**Screening crystals of space group R3 for a chosen elastic constant C11**

Aim of this series: pick out, from 10 crystals of space group R3, a crystal with an elastic constant C11 of 211 GPa within 8 GPa, calculating one candidate at a time with PET-MAD-S 1.6 in UPET.

The table below records the volume per atom of the candidates, taken from earlier calculations.

```
candidate  volume per atom (Å³)
Ge7Te6Se                   27.4
Ga7As3P4                   21.3
Ag3SI                      23.9
LuAlGa2S6                  19.3
Ta3V3GaGe                  15.3
Ag3SCl                     21.9
Al3GaPd4                   14.5
Ga7As6P                    22.4
Ag3SBr                     22.8
Ru4SiSn3                   16.3
```

Among crystals of space group R3, a larger volume per atom had mostly gone with a lower elastic constant C11 in earlier results. The search was steered by this.

1. Started with Ge7Te6Se, which gave 82 GPa.
2. Too low, so a crystal with a smaller volume per atom was taken next: Ga7As3P4 (volume per atom 21.3 Å³). It gave 138 GPa.
3. To bring the value up toward the target, a smaller volume per atom was tried: LuAlGa2S6, at 19.3 Å³, which gave 140 GPa.
4. Result too low. Moved to a smaller volume per atom with Ta3V3GaGe (15.3 Å³): 252 GPa.
5. A straight line through the last two results put the target at a volume per atom of about 16.8 Å³. Of those left, Ru4SiSn3 came nearest (16.3 Å³) and gave 242 GPa.

The search ended without a match. The results so far and the rule guiding the search indicated that the wanted crystal should have a volume per atom between 16.3 Å³ and 19.3 Å³, but none of the untried candidates fell in that range. The closest result was that of Ru4SiSn3, at 242 GPa.